# Finding the strain along [001] under uniaxial stress that gives Tl2TeCl6 (Fm-3m) the right transverse strain

The aim here is to find the strain along [001] under uniaxial stress at which the transverse strain of Tl2TeCl6 (Fm-3m) reaches -0.32 %, within 0.07 %. Calculations with LDA in Quantum ESPRESSO 7.5 provide the answer. Runs are available at -2, -1, +1 and +2 % and at no other settings.

The search begins at -1 %, where the result is 0.41 %.

So far the result is too high. Physics offers a guide here: a crystal that is stretched in one direction usually shrinks across it. Following that hint, the next run uses +2 % and yields -0.64 %.

A straight line through the last two runs reaches the target at about +1.1 %. The nearest available setting is +1 %, which gives -0.33 %.

With that, the target of -0.32 % is met within the tolerance, and three runs turned out to be enough.